## Finding the pressure that gives Ba2CdWO6 (Fm-3m) a chosen lattice parameter a

For Ba2CdWO6 (Fm-3m), we look for the pressure at which the lattice parameter a equals 8.42 Å within 0.01 Å. Each run uses SevenNet-l3i5 in SevenNet. The setting must come from the list 0, 3, 6 and 12 GPa, as these are the only values at which a run is possible.

We begin at 0 GPa and obtain 8.50 Å.

The value so far is too high. Since pressure usually shortens the lattice parameters, the next run moves to 3 GPa, which gives 8.43 Å. Here the result reaches the target of 8.42 Å within the tolerance, and the search ends.